The goal here is to find, among 11 films that contain fluorine, one with an electron affinity of 2.98 eV, within 0.10 eV. Candidates were calculated one after another with PBEsol in the unnamed plane-wave code. Previous calculations already provide the band gap for all candidates. They are collected in the table.

```json
[
  {"candidate": "BaZnF4(010)", "crystal structure": "Cmc2_1", "film": "7.3 Å", "band gap (eV)": 4.643},
  {"candidate": "Cs2PtH3F3(110)", "crystal structure": "Fmm2", "film": "9.3 Å", "band gap (eV)": 2.510},
  {"candidate": "Li2VO2F(110)", "crystal structure": "C2/m", "film": "7.9 Å", "band gap (eV)": 0.466},
  {"candidate": "PbClF(100)", "crystal structure": "P4/nmm", "film": "6.1 Å", "band gap (eV)": 3.280},
  {"candidate": "Si3SnF(100)", "crystal structure": "–", "film": "13 Å, H-capped, F at the surface", "band gap (eV)": 0.633},
  {"candidate": "NaMgF3(001)", "crystal structure": "Pnma", "film": "10.7 Å", "band gap (eV)": 5.901},
  {"candidate": "Cs2SiF6(110)", "crystal structure": "Fm-3m", "film": "9.4 Å", "band gap (eV)": 6.507},
  {"candidate": "RbSbF6(11-20)", "crystal structure": "R-3", "film": "15.5 Å", "band gap (eV)": 5.089},
  {"candidate": "K2SiF6(110)", "crystal structure": "Fm-3m", "film": "11.4 Å", "band gap (eV)": 6.968},
  {"candidate": "SrPbF4(110)", "crystal structure": "–", "film": "8 Å, Pb at the surface", "band gap (eV)": 4.394},
  {"candidate": "K2TiF6(10-10)", "crystal structure": "P-3m1", "film": "9.9 Å", "band gap (eV)": 4.989}
]
```

Earlier data on films that contain fluorine point the way here. Those with a larger band gap mostly show a smaller electron affinity.

First in line is BaZnF4(010). Its electron affinity is 2.70 eV. The result lies below the target. We therefore moved to a smaller band gap and tried SrPbF4(110) (4.394 eV), which gives 1.78 eV. The result for SrPbF4(110) moved away from the target, against the rule of thumb, so the band gap is not all that matters. The search continues. Since the value is too low, the next candidate should have a smaller band gap. That is Cs2PtH3F3(110), at 2.510 eV, and it yields 2.98 eV. At 2.98 eV, the Cs2PtH3F3(110) result meets the target, and three runs were needed in all.